Aim: find among 9 films that contain aluminium one whose electron affinity is 4.98 eV, within 0.10 eV. Candidates are run one by one with HSE06 in VASP 6.6.1. The geometries used here come from an earlier relaxation with LDA.

The band gap of each candidate is known from earlier calculations:

\begin{tabular}{lrrr}
\hline
candidate & crystal structure & film & band gap (eV) \\
\hline
Sc2AlN3(001) & Cmcm & 8.7 Å & 1.8 \\
AlGaPN(11-20) & P3m1 & 8.6 Å & 2.1 \\
AlP(110) & zinc blende & 5.8 Å & 1.1 \\
YScAlN3(11-20) & P3m1 & 9.5 Å & 2.0 \\
AlSb(110) & zinc blende & 6.5 Å & 0.3 \\
Al3BAs4(11-20) & R3m & 7.7 Å & 1.5 \\
AlB3As2P2(11-20) & R3m & 8.5 Å & 1.1 \\
Al5InSb6(10-10) & P31m & 13.1 Å & 1.5 \\
Al2PN(11-20) & P3m1 & 6.9 Å & 2.5 \\
\hline
\end{tabular}

For films that contain aluminium, earlier data show a smaller electron affinity mostly accompanying a larger band gap. That trend informs which candidate comes next. We begin with Sc2AlN3(001). Its electron affinity is calculated as 2.33 eV. Below target, hence a candidate with a smaller band gap: AlSb(110), with 0.3 eV, giving 4.95 eV. This crystal meets the target of 4.98 eV, so no further candidates need checking.